The aim of this series is to determine at which share of Sn replaced by Ge the mean nearest-neighbour distance of HfNiSn (half-Heusler) reaches 2.6129 Å, within 0.0050 Å. Calculations with PBEsol in GPAW 26.7.0 are used to answer this. Runs are possible at 0, 25, 50, 75 and 100 % and at no other settings.

The initial run was made at 75 % and produced 2.5238 Å. To determine the direction of change, given that the value is too low, a second run was made at 25 %. It produced 2.5740 Å.

The direction of the last step was correct, but its size was not sufficient. Proceeding further to 0 % gave 2.6152 Å. The search is therefore complete, having required three runs in total.